**Minimum direct gap among crystals that contain sulfur**

Which of 9 crystals that contain sulfur has a minimum direct gap of 0.42 eV, within 0.06 eV? The minimum direct gap is calculated with LAK in VASP 6.6.1, one candidate at a time. The geometries used here were relaxed with PBE first. Each candidate's mean atomic mass is already available. The table shows it:

| candidate | mean atomic mass (u) |
|---|---|
| MgPb2SeS2 (P3m1) | 97 |
| SnPS3 (P2_1/c) | 49 |
| Cd4Te2SeS (R3m) | 102 |
| Ge6Te3Se2S (C2/m) | 84 |
| Au2S3 (Fdd2) | 98 |
| Mg3ZnSe2S2 (I4/mmm) | 45 |
| Pb5Te3SeS (I4mm) | 153 |
| GaInS3 (R3c) | 56 |
| Mg3ZnS4 (Pm-3m) | 33 |

Among crystals that contain sulfur, those with a higher mean atomic mass mostly have a smaller minimum direct gap. We use this trend to choose the next candidate. First comes GaInS3. The calculated minimum direct gap is 1.25 eV. Above target. We move to a higher mean atomic mass and calculate Au2S3, at 98 u. This gives 0.44 eV. Its result meets the target of 0.42 eV. This crystal is the answer.